## Share of Te replaced by S and the volume per atom of ZnCdTeSe (R3m)

Using VASP 6.6.1 with PBEsol, runs for ZnCdTeSe (R3m) at different values of share of Te replaced by S are made until the volume per atom comes within 0.20 Å³ of 23.40 Å³. Of all possible settings, only 0, 33.3, 66.7 and 100 % can be used in a run.

The search starts at 66.7 %, which gives 24.89 Å³. That is too high, and one run does not show which way to move, so a second run goes at 0 %. It gives 28.05 Å³. From the last two runs, a linear estimate gives roughly 98 %. The closest setting that can be run is 100 %, and it yields 23.50 Å³. This meets the tolerance. Search finished.